Calculations with PBE in Quantum ESPRESSO were used to determine the pressure at which KOs2S6 (Fd-3m) attains a lattice parameter a of 11.8596 Å, within 0.0300 Å. Within this study, runs can be made at 0, 2, 4 and 8 GPa and at no other setting.

The first run, at 0 GPa, gives 12.0112 Å. At this stage the result was too high. It is known that pressure usually shortens the lattice parameters, so 4 GPa was chosen next, giving 11.6918 Å.

From a straight line through the two most recent points, the target lies at roughly 1.9 GPa. At 2 GPa, the closest setting available, we obtain 11.8432 Å. Since this result is within the tolerance, no further runs were needed. In total, the search took three runs.